**On the pressure required for a given mean nearest-neighbour distance of Al (fcc)**

Calculations with PBEsol, performed in VASP 6.6.1, are used to determine the pressure at which Al (fcc) attains a mean nearest-neighbour distance of 2.7645 Å, to within 0.0060 Å. The set of settings at which calculations were possible is limited to 0, 4, 8 and 16 GPa.

The first calculation, at 0 GPa, gives 2.8388 Å.

The search has so far produced a value that is too high. As pressure usually brings the atoms closer together, the next run is made at 8 GPa, which returns 2.7639 Å.

With this result inside the tolerance, the search is complete after two runs.

The runs, when interpolated, suggest that the value would equal 2.7645 Å exactly at about 7.94 GPa.